This search looks for a crystal among 10 crystals that contain titanium whose elastic constant C11 comes to 430.10 GPa, to within 10.00 GPa. Each is calculated in turn with PET-OMat-S in UPET.

Earlier calculations supply formation energy for all candidates, listed below.

```json
[
  {"candidate": "TiTaN2", "structure": "P-3m1", "formation energy (eV/atom)": -1.24},
  {"candidate": "ZrTiVC2", "structure": "R3m", "formation energy (eV/atom)": -0.58},
  {"candidate": "TiRu", "structure": "CsCl type", "formation energy (eV/atom)": -0.75},
  {"candidate": "Zr2TiNbN4", "structure": "P4/mmm", "formation energy (eV/atom)": -1.55},
  {"candidate": "ZrTiSi", "structure": "P4/nmm", "formation energy (eV/atom)": -0.77},
  {"candidate": "HfTiFe4", "structure": "F-43m", "formation energy (eV/atom)": -0.31},
  {"candidate": "Ti3Mo5", "structure": "Im-3m", "formation energy (eV/atom)": -0.07},
  {"candidate": "Y3Ti3Al2C2", "structure": "P4mm", "formation energy (eV/atom)": -0.37},
  {"candidate": "SrTi2Si2", "structure": "P-3m1", "formation energy (eV/atom)": -0.20},
  {"candidate": "Ti2SnB", "structure": "P6_3/mmc", "formation energy (eV/atom)": -0.52}
]
```

Among crystals that contain titanium, earlier results link a higher formation energy to a lower elastic constant C11 in most cases. The search uses this to pick the next candidate.

1. First candidate: TiRu. Elastic constant C11: 400.69 GPa.
2. This lies below the target. A crystal with a lower formation energy is tried next: ZrTiSi, at −0.77 eV/atom. The result is 156.60 GPa.
3. Against expectation, ZrTiSi lands further from the target. So formation energy is not the only factor. Result too low. Next candidate Zr2TiNbN4, formation energy −1.55 eV/atom, lower than before. Result 513.76 GPa.
4. A straight line through the last two results puts the target at a formation energy of about −1.37 eV/atom. Closest remaining: TiTaN2 (−1.24 eV/atom), giving 435.98 GPa.

This crystal meets the target within tolerance. The search stops here.